The task is to find the pressure at which Ta3NbS10 (P4mm) has a volume per atom of 33.21 Å³, within 0.10 Å³, using PET-OMat-S calculations in UPET. The calculations can only be run at a fixed set of settings: 0, 1, 2 and 4 GPa.

To begin with, a calculation at 1 GPa yields 33.93 Å³. It is well established that pressure lowers the volume per atom. Given that the current value is too high, 4 GPa is the natural next choice, and it yields 31.67 Å³.

By a linear estimate from the last two runs, the target lies near 2.0 GPa. The run at 2 GPa, the nearest setting available, gives 33.21 Å³. With that, the target of 33.21 Å³ is met within the tolerance after three runs.